## Which of the crystals of space group P-4m2 has the wanted band gap?

Here the question was which of 11 crystals of space group P-4m2 reaches a band gap of 2.2 eV, to within 0.1 eV. The candidates were done one after another with PBE in CP2K. The structures were not relaxed with the same method. That step had been done with r2SCAN beforehand.

The mean atomic mass of every candidate was known beforehand. Here it is:

| candidate | mean atomic mass (u) |
|---|---|
| Hf3WO8 | 70.61 |
| Si3Ge | 39.22 |
| WGeC2 | 70.12 |
| Cs3RbPt2Cl12 | 72.21 |
| YTaGa3Ag3 | 100.33 |
| CsRb3Pt2Cl12 | 66.94 |
| Ba3Sr3GaBiO2 | 98.56 |
| Ba3SrCa2Mo2O12 | 48.18 |
| MgZnO2 | 30.42 |
| ZrSiO4 | 30.55 |
| RbTiCuN2 | 44.98 |

For crystals of space group P-4m2, earlier results suggest a trend: the mean atomic mass and the band gap tend to move in opposite directions, so those with a higher mean atomic mass mostly have a smaller band gap. This guides which one to pick.

Starting with Cs3RbPt2Cl12, the calculated band gap is 1.9 eV. The value is too low. Going to a lower mean atomic mass leads to CsRb3Pt2Cl12 at 66.94 u, which gives 1.8 eV. The result for CsRb3Pt2Cl12 moved away from the target, against the rule of thumb, so the mean atomic mass is not all that counts. The search goes on. Since the value falls short, the next candidate is Ba3SrCa2Mo2O12, whose mean atomic mass of 48.18 u is lower. The result is 2.1 eV. That does it: Ba3SrCa2Mo2O12 gives 2.1 eV, within range of 2.2 eV, after three runs in total.